To find which of 11 crystals that contain aluminium reaches a Debye temperature of 454.19 K within 10.00 K, the Debye temperature is calculated for one candidate after another with PBEsol in the unnamed code. Candidates and their mean nearest-neighbour distance, from prior calculations:

\begin{tabular}{lr}
\hline
candidate & mean nearest-neighbour distance (Å) \\
\hline
Sc4AlInN6 (Cmmm) & 2.16 \\
TiNbAl12W2 (Pmmm) & 2.68 \\
AlInIr6 (P4/mmm) & 2.70 \\
Al4AsP3 (R3m) & 2.38 \\
Al3Ni2Rh (P4/mmm) & 2.50 \\
Al2AsP (P-6m2) & 2.55 \\
Al4CuW (I4/mmm) & 2.58 \\
Al2Co (antifluorite) & 2.43 \\
Sc2AlN3 (I4/mmm) & 2.09 \\
Al3AsN2 (I-4m2) & 2.02 \\
TiAlCoRu (F-43m) & 2.55 \\
\hline
\end{tabular}

Trend from earlier results, limited to crystals that contain aluminium: larger mean nearest-neighbour distance, mostly lower Debye temperature. Candidates are picked accordingly.

The search starts with Sc4AlInN6, which gives 795.98 K. Too high. The next choice is Al4CuW, whose mean nearest-neighbour distance is larger at 2.58 Å. It yields 459.37 K. This is the crystal sought, and the search ends.